The question is at which pressure the band gap of Ba2ZrTiO6 (P4/mmm) equals 1.86 eV, to within 0.01 eV. It is answered by PW91 calculations carried out in VASP. Runs are available only at the following settings: 0, 2, 4, 6 and 8 GPa.

Starting at 0 GPa, the result is 1.76 eV. The initial run, at the outermost available setting, gave a value that is too low. One side of the range is left. 4 GPa is tried next and yields 1.81 eV.

Assuming a linear dependence between the last two runs gives 8.0 GPa. The closest setting available, 8 GPa, yields 1.86 eV. The search is terminated: the tolerance is satisfied after three runs.